**Finding the pressure at which Ba2CdTeS6 (I4/m) reaches a given volume per atom**

Aim: find the pressure at which Ba2CdTeS6 (I4/m) has a volume per atom of 23.98 Å³ (tolerance 0.10 Å³). Method: PBEsol, run in VASP. Possible settings for the runs: 0, 1.5, 3 and 4.5 GPa only.

Began at 0 GPa and got 25.66 Å³.

The result is too high, and pressure lowers the volume per atom. Moved to 1.5 GPa accordingly, which gives 24.90 Å³.

A straight line through the last two runs reaches the target at about 3.3 GPa. Nearest available setting is 3 GPa, which gives 24.28 Å³.

Still short of the target after the last step, so further in the same direction, to 4.5 GPa. Result: 23.74 Å³.

No setting meets the tolerance. 3 GPa and 4.5 GPa are neighbours and the target of 23.98 Å³ lies between their results, but neither is close enough. Closest is 4.5 GPa, at 23.74 Å³. A straight line between the two reaches the target at about 3.8 GPa.